Which share of C replaced by N brings the lattice parameter a of SnC (zinc blende) to 5.059 Å, within 0.001 Å? Calculations with r2SCAN in VASP can answer this. The available settings are limited to 0, 6.25, 12.5 and 25 %, so the answer has to be taken from among these.

At 25 %, the calculation gives 5.071 Å. Since the starting point was an extreme setting and the result was too high, the search can only move in one direction. The next candidate is 12.5 %, and it yields 5.059 Å. This meets the target within the tolerance. The search is complete after two runs.